The search determines the biaxial strain in the (001) plane at which the band gap of BaMoO4 (I4_1/a) reaches 4.622 eV to within 0.004 eV, using rSCAN calculations in VASP 6.6.1. The calculations use structures relaxed earlier with HSE06. The computed data cover only the settings -3, -1.5, 0, +1.5 and +3 %.

Run one, at 0 %, gives 4.575 eV.
The result falls short of the target, and a single run fixes no direction, so a trial at -1.5 % is made, giving 4.614 eV.
The last step went the right way but not far enough, so -3 % is next, giving 4.636 eV.
Neither -3 % nor -1.5 %, adjacent among the available settings, gives a result within the tolerance of the target value, although the target of 4.622 eV lies between them. The best available is -1.5 %, at 4.614 eV. The straight line joining the two results meets the target at about -2.0 %.